Which biaxial strain in the (0001) plane gives Li6CS (P-6m2) a mean nearest-neighbour distance of 2.211 Å within 0.002 Å? Runs with MACE-MPA-0 in MACE answer this. The available settings are limited to -1.5, 0, +1.5 and +3 %.

Run 1 at 0 %: 2.195 Å. Current value: too low. Because stretching a crystal usually moves its atoms apart, the search moves to +3 % and obtains 2.225 Å. A straight line through the last two runs reaches the target at about +1.6 %. The nearest available setting, +1.5 %, gives 2.210 Å. The search is complete after three runs, as this result lies within tolerance.